Calculations with PBEsol in SIESTA 5.4.2 are used to find at which pressure the volume per atom of Sr2InCu3O7 (Pmmm) comes to 12.05 Å³, within 0.03 Å³. Calculations can be done at 0, 2, 4 and 8 GPa only.

First run: 0 GPa, giving 12.22 Å³. The last result is too high, and pressure lowers the volume per atom. The next setting is 4 GPa. It yields 11.90 Å³. A straight line through the last two runs reaches the target at about 2.1 GPa. The nearest available setting is 2 GPa. It gives 12.06 Å³. That is close enough to 12.05 Å³. No further runs are needed.